Target density among crystals that contain ruthenium

Target: a density of 6.03 g/cm³ within 0.20 g/cm³, among 10 crystals that contain ruthenium. Each candidate is calculated in turn with PBE in GPAW. Each candidate's mean atomic mass is known beforehand and listed below.

```
candidate          mean atomic mass (u)
Cu2Ru (I4/mmm)                    76.05
CoRuSi4 (R-3m)                    45.39
AlCoNiRu (F-43m)                  61.42
NbRuN2 (P3m1)                     55.50
Al2CoRu (Heusler)                 53.49
Hf2TiRuN4 (Pmmm)                  70.24
LaRu3Sn2 (P6/mmm)                113.26
NiPtRu2Ge4 (Pm)                   93.30
CoRu (CsCl type)                  80.00
AlCu2Ru (Heusler)                 63.79
```

The choice is guided by earlier results for crystals that contain ruthenium: where the mean atomic mass is higher, the density is mostly higher as well.

NiPtRu2Ge4 comes first and gives 10.24 g/cm³. Too high. Next is Al2CoRu, whose mean atomic mass is lower at 53.49 u, giving 7.00 g/cm³. The result is too high, so CoRuSi4 follows, with a lower mean atomic mass of 45.39 u. It yields 5.37 g/cm³. Mean atomic mass of the wanted crystal, as inferred from the results and the search rule: between 45.39 u and 53.49 u. No untried candidate lies in this range, so the search stops here. The closest value, 5.37 g/cm³, belongs to CoRuSi4.